Task: among 13 films that contain selenium, find one with an electron affinity of 3.8 eV ± 0.1 eV. Candidates are calculated one by one with TPSS in VASP 6.6.1. Relaxation of the structures had been done with PBEsol in advance. Values of band gap for the candidates are known from earlier calculations and are given in the following table.

```
candidate        crystal structure                     film  band gap (eV)
BeCdSeS(11-20)                 R3m                    7.7 Å           2.53
In2Se3(110)                   Imm2                   11.6 Å           1.37
Zr2SeO3(100)                     –  10 Å, Se at the surface           0.78
Zn2SeS(11-20)                  R3m                    3.9 Å           2.89
ZnCd2SeS2(100)               I-4m2                    4.1 Å           2.16
Ag2Se(100)              P2_12_12_1                    4.5 Å           1.39
Ti2SeO3(001)                     –   9 Å, Se at the surface           1.74
Pb2SeS(11-20)                 P3m1                    4.2 Å           1.42
BaSe(001)                rock salt                    9.9 Å           1.96
GeSe2(010)                    Fdd2                    9.8 Å           1.21
Cd3TeSe2(11-20)               P3m1                    8.8 Å           1.53
GeSnTeSe(110)                 P4mm                    8.9 Å           0.51
GeSe(11-20)                    R3m                   15.7 Å           0.60
```

Earlier results for films that contain selenium show that those with a larger band gap mostly have a smaller electron affinity. This trend, which holds for films that contain selenium, was used to guide the choice.

1. The first candidate is BaSe(001). Its electron affinity comes out as 2.2 eV.
2. The value falls short of the target. A smaller band gap is chosen, that of GeSnTeSe(110) (0.51 eV), giving 3.9 eV.

With this result the search ends, since this crystal is the one being looked for.